Question: at which pressure does the lattice parameter a of ZrO2 (P4_2/nmc) reach 3.579 Å, within 0.001 Å? We answer this with PBEsol calculations in VASP. The list of possible settings is fixed: 0, 1.5, 3 and 6 GPa. Runs at other settings are not possible.

At 0 GPa, the first calculation gives 3.587 Å.

The last result is too high. The relevant physics is that pressure usually shortens the lattice parameters. 1.5 GPa lies on the side this suggests. Its result is 3.579 Å.

This value is close enough to the target of 3.579 Å. The search took two runs.